The goal is a minimum direct gap of 6.70 eV for MgO (rock salt), within 0.03 eV, by adjusting the biaxial strain in the (001) plane. The runs below were done with G0W0@PBEsol in VASP. For the structures themselves, a relaxation with PBE was done first, and these calculations start from it. The set of settings is fixed at -1.2, 0, +1.2 and +2.4 %, and runs outside that set are not possible.

The first run, at 0 %, gives 6.92 eV. That is too high, and from one run alone it is not clear which way to go, so a second run is made at +1.2 %. It gives 6.71 eV. That counts as a match for the target, and the search is finished after two runs.